Here is a search problem. For TiO2 (P6_3/mmc), at which share of Ti replaced by Ge does the density come to 1.839 g/cm³ within 0.040 g/cm³? The runs use PBEsol in GPAW. Only the settings 0, 25, 50, 75 and 100 % are open to us, so we work with these.

We start at 100 %. The result is 2.699 g/cm³.

We began at one end of the range and got a value above the target. The search can only continue in one direction now. Trying 50 % gives 2.224 g/cm³.

The last two runs define a straight line that meets the target at around 9 %. At 0 %, the closest setting, we get 1.822 g/cm³.

This meets the target of 1.839 g/cm³ within the tolerance, which took three runs in all.